One candidate at a time, the density of 15 crystals of three elements is calculated with BEEF-vdW in VASP until one comes to 3.495 g/cm³ within 0.300 g/cm³.

The mean atomic mass of each candidate is already known and is listed below.

```
candidate                  mean atomic mass (u)
CdHgO2 (Pmmn)                                86
Al3InN4 (Amm2)                               31
ZnGeO3 (R3c)                                 37
Ga5Sb2As3 (Imm2)                             82
YAl4Ni3 (Im-3m)                              47
AlCuW (Imma)                                 91
Pt4Se3S (Pm-3m)                             131
LaGaO3 (cubic perovskite)                    51
Ga2SbP (Pmc2_1)                              73
VMoGe4 (Cmme)                                73
NaBeBi (P6_3/mmc)                            80
ScCuS2 (I-42d)                               43
CuPtMo6 (Pm-3)                              104
NbPt2Mo5 (P-4m2)                            120
GaInP2 (P4/mmm)                              62
```

Among crystals of three elements, a higher mean atomic mass has mostly gone with a higher density in earlier results. The choice follows this.

The search starts with NaBeBi, which gives 5.224 g/cm³.

As the value is above the target, GaInP2 is chosen next for its lower mean atomic mass of 62 u. It yields 5.215 g/cm³.

Too high, so the search moves to a lower mean atomic mass and takes ScCuS2, with 43 u. The result is 3.309 g/cm³.

That matches the target of 3.495 g/cm³ within the tolerance, so this is the crystal looked for, found after three runs.